### Which share of Ni replaced by Pt gives Ta2Ni (I4/mcm) the wanted density

Finding the share of Ni replaced by Pt at which the density of Ta2Ni (I4/mcm) is 17.797 g/cm³, within 0.100 g/cm³, took several vdW-DF-cx calculations in VASP, which I describe below. Bear in mind that the calculations can be set up at 0, 25, 50, 75 and 100 % and at no other settings.

My starting point was 75 %, and the result there was 17.140 g/cm³.

The value was too low. A single run says nothing about the direction, so the second run went to 50 %, where the result was 16.528 g/cm³.

The value moved away from the target, so the next run was at 100 %, on the opposite side, and came out at 17.729 g/cm³.

This run, at 100 %, gave 17.729 g/cm³, which is close enough to 17.797 g/cm³, and so three runs were enough.